### The pressure at which Y2Sc2AlN5 (R3m) attains a chosen volume per atom

For Y2Sc2AlN5 (R3m), we searched for the pressure that brings the volume per atom to 11.06 Å³, allowing a deviation of 0.05 Å³, using PBEsol as implemented in VASP 6.6.1. Runs are available at 0, 5, 10, 15 and 20 GPa and at no other settings.

The first run, at 10 GPa, gives 11.30 Å³. The value so far is too high. Since pressure lowers the volume per atom, the next run moved to 15 GPa, which gave 11.08 Å³. This meets the target of 11.06 Å³ within the tolerance, which concludes the search.